Target: density of states near the Fermi level of MoSnS4 (single layer) equal to 0.439 states/eV per atom, within 0.004 states/eV per atom. The biaxial strain in its plane needed is found from PBEsol calculations in FLEUR. Prior to these calculations, all structures had been relaxed with PBE. Runs are possible only at the following settings: -1, 0, +1 and +2 %.

A first run at -1 % gives 0.357 states/eV per atom. Since the first run, at the outermost setting, came out too low, the search is confined to the settings on one side of it. The next run, at +1 %, gave 0.408 states/eV per atom. By a straight line through the two latest results, the target lies at about +2.2 %. The run at +2 %, nearest to it, gives 0.437 states/eV per atom. This is within the tolerance, and the search ends.